Mean nearest-neighbour distance of Mg3CO (Cmme) as a function of pressure, and where it meets the target

We want to know at which pressure the mean nearest-neighbour distance of Mg3CO (Cmme) comes to 2.117 Å, give or take 0.005 Å. The calculations were done with MACE-MPA-0 in MACE. I should say that runs are possible at 0, 4, 8 and 16 GPa and at nothing in between.

The first setting tried was 0 GPa, and it gave 2.222 Å. Up to now the value is too high. It is known that pressure usually brings the atoms closer together. Following that, the search moves on to 4 GPa, where the result is 2.188 Å. A straight line through the last two runs reaches the target at about 12.4 GPa. The nearest setting available is 16 GPa, which gave 2.118 Å. This result is close enough to 2.117 Å, so no further runs are needed. The search took three runs in total.